# A search of films that contain chlorine for a given electron affinity

Among 8 films that contain chlorine, one is to be found whose electron affinity equals 4.8 eV within a tolerance of 0.2 eV. The candidates are calculated one after another, with HSE06 in Quantum ESPRESSO. Before the values were computed, the structures were relaxed with PBE. Earlier calculations give the band gap of the candidates, which is tabulated below.

| candidate | crystal structure | film | band gap (eV) |
|---|---|---|---|
| Si3Cl(111) | – | 10 Å, H-capped, Cl at the surface | 1.63 |
| CsCl(001) | – | 11 Å, Cs at the surface | 5.74 |
| KNa2Cl3(110) | – | 8 Å, Na at the surface | 4.60 |
| KCl(110) | – | 8 Å, K at the surface | 5.27 |
| Rb2KCl3(110) | – | 8 Å, Rb at the surface | 5.22 |
| TiBrCl(100) | P4/nmm | 11.5 Å | 2.83 |
| LaCl3(0001) | P6_3/m | 4.4 Å | 6.47 |
| CsAg2Cl3(001) | – | 11 Å, Ag at the surface | 2.58 |

Among films that contain chlorine, a larger band gap has mostly been found to go with a smaller electron affinity. The choice of candidates is guided accordingly.

1. For TiBrCl(100), taken first, the electron affinity comes out as 3.1 eV.
2. This is too low, so a crystal with a smaller band gap is taken next: Si3Cl(111), whose band gap is 1.63 eV. It gives 4.7 eV.

For Si3Cl(111), a value of 4.7 eV is found, which meets the target. The search is therefore complete after two runs.